Question: which biaxial strain in the (0001) plane gives Ga3In3WO12 (R3) an in-plane stress of -4.285 GPa, within 0.400 GPa? It is answered by runs with r2SCAN+rVV10 in VASP. At settings other than -2, -1, +1 and +2 %, no runs are possible.

To begin, +2 % is tried, giving 3.657 GPa. Next step: +1 %, chosen because the value is too high and more stretching needs more tensile stress. This run gives 2.028 GPa.

Next comes -2 %, the available setting nearest to -2.9 %, where a straight line through the last two runs reaches the target. It gives -4.162 GPa. With -4.162 GPa at -2 %, the target of -4.285 GPa is met after three runs.